Density among crystals that contain silicon

Out of 17 crystals that contain silicon, we want the one with a density of 4.56 g/cm³, within 0.20 g/cm³. Calculations use PW91 in GPAW and treat one candidate at a time. The following table gives the known mean atomic mass of each candidate.

| candidate | structure | mean atomic mass (u) |
|---|---|---|
| NiPdRuSi6 | P3m1 | 48.30 |
| Si4GeC3 | P-43m | 27.63 |
| Si2SnO6 | C222 | 30.10 |
| VSi3 | Pm-3n | 33.80 |
| NiSi2 | fluorite | 38.29 |
| TiSiO4 | I-4 | 23.32 |
| HfSi | Cmmm | 103.29 |
| ZnHgSiSe4 | I-4 | 87.13 |
| Si2Sn | P6/mmm | 58.29 |
| CoNiRuSi6 | P3m1 | 43.02 |
| ZrSiO4 | Cmmm | 30.55 |
| SiGe | P-3m1 | 50.36 |
| TiMo2Si6 | C222 | 45.36 |
| TaSiC2 | P6_3mc | 58.26 |
| Si3Ge4Sn | P-43m | 61.69 |
| SnSiO4 | I-4 | 35.13 |
| HfSi2O6 | C222 | 36.74 |

For crystals that contain silicon, earlier results suggest a simple rule: a higher mean atomic mass usually means a higher density. We let this rule steer the search.

For CoNiRuSi6, the first crystal we calculate, the density is 5.15 g/cm³. That is too high, so the next candidate has a lower mean atomic mass: HfSi2O6, with 36.74 u. It gives 3.50 g/cm³. A straight line through the last two results puts the target at a mean atomic mass of about 40.77 u. Of the crystals left, NiSi2 comes nearest (38.29 u), and it gives 4.70 g/cm³. After three runs, NiSi2 gives 4.70 g/cm³ and meets the target, so we stop.